Goal: among 13 crystals that contain nitrogen, find one with a minimum direct gap of 4.01 eV within 0.10 eV. Each candidate is calculated in turn with r2SCAN using VASP. Geometries come from an earlier relaxation with PBEsol.

Each candidate's mean atomic mass is known in advance and listed below.

\begin{tabular}{lr}
\hline
candidate & mean atomic mass (u) \\
\hline
Y2ScInN4 (R3m) & 49.20 \\
Li4ScNbN4 (P2/m) & 22.16 \\
Al2GaPN2 (Cm) & 30.45 \\
YScIn2N4 (Cm) & 52.44 \\
Y4AlN5 (R-3m) & 45.26 \\
GaInN2 (R-3m) & 53.14 \\
Sn2SN2 (Immm) & 59.50 \\
YAl4InN6 (Cm) & 32.97 \\
NbN (I4\_1md) & 53.46 \\
ZnCN2 (I-42d) & 26.35 \\
Y3Al3In2N8 (Cm) & 43.09 \\
CaCN2 (I-42d) & 20.03 \\
Al3GaIn2N6 (Cm) & 38.70 \\
\hline
\end{tabular}

Earlier results for crystals that contain nitrogen show that those with a higher mean atomic mass mostly have a smaller minimum direct gap. This guides the choice.

For YScIn2N4, the first candidate, the minimum direct gap is 1.83 eV. Below target, so the search moves to a lower mean atomic mass: Al2GaPN2 at 30.45 u gives 0.39 eV. Contrary to the rule of thumb, Al2GaPN2 takes the result away from the target, showing that mean atomic mass is not the whole story. Searching continues. Since the result falls short of the target, CaCN2 follows, with a lower mean atomic mass of 20.03 u, and yields 3.98 eV. That matches the target of 4.01 eV, so this is the crystal the search was looking for. Total: three runs.